At which strain along [100] under uniaxial stress does the density of Li2ZnSeO (P4/mmm) come to 4.42 g/cm³, within 0.01 g/cm³? Calculations with PBE+U in the unnamed code are used to answer this. Calculations are available only at the following settings: -1.2, 0, +1.2 and +2.4 %.

The first setting tried is +1.2 %, and the value there is 4.45 g/cm³. As the result to date is too high, and because stretching a crystal usually lowers its density, the search moves to +2.4 %. This gives 4.42 g/cm³. That is close enough to 4.42 g/cm³, and no further runs are made. In total two runs were needed.